The question is at which biaxial strain in the (0001) plane the net spin moment per atom of V2SeS3 (P-6m2) reaches 0.106 μB, within 0.007 μB. I answered it with LDA calculations in SIESTA. Before these calculations, the structures had been relaxed with PBE+D3(BJ). We can run the calculations at -1.5, 0, +1.5 and +3 % and at no other setting.

Starting at 0 %, the result is 0.033 μB. Too low, and one result says nothing about the direction. The next run, at −1.5 %, gives 0.001 μB. Drawing a straight line through the last two results gives roughly +3.4 %. The next run is at +3 %, the nearest available setting, and gives 0.148 μB. From the last two runs, a linear estimate lands at about +1.7 %. At +1.5 %, the closest setting available, the result is 0.106 μB. With this result inside the tolerance, the search is complete after four runs.